# The pressure at which Ga2InBN4 (Cm) reaches a given lattice parameter c

This part of the data set asks at which pressure the lattice parameter c of Ga2InBN4 (Cm) reaches 5.420 Å, within 0.009 Å. The answer comes from calculations with PBEsol in SIESTA. The data set contains runs for 0, 5, 10 and 20 GPa, and for no other settings.

The first setting tried is 0 GPa, and the result is 5.440 Å. The current value is too high, and pressure usually shortens the lattice parameters. The search therefore moves to 10 GPa, which gives 5.353 Å. One of the runs at 0 GPa and 10 GPa is above the target and the other below, so 5 GPa is tried next. It gives 5.395 Å. No available setting gives a result close enough to 5.420 Å. The target lies between the results of two neighbouring settings, 0 GPa and 5 GPa, and neither is within the tolerance. 0 GPa comes closest, with 5.440 Å. On a straight line between the two results, the target falls at about 2.2 GPa.